Which biaxial strain in the (001) plane brings the strain normal to the plane of Sc3InN4 (Cmmm) to −1.1 %? We accept anything within 0.1 %. To find out, we run LDA in SIESTA. Nothing between the listed points is computed. The available settings are -2.4, -1.2, +1.2 and +2.4 %.

At +1.2 %, the first run gives −0.6 %. The value came out too high. What we know is that a crystal that is stretched in a plane usually gets thinner across it. So +2.4 % is the sensible next step. It gives −1.1 %. This meets the target −1.1 % within the tolerance. No more runs are needed.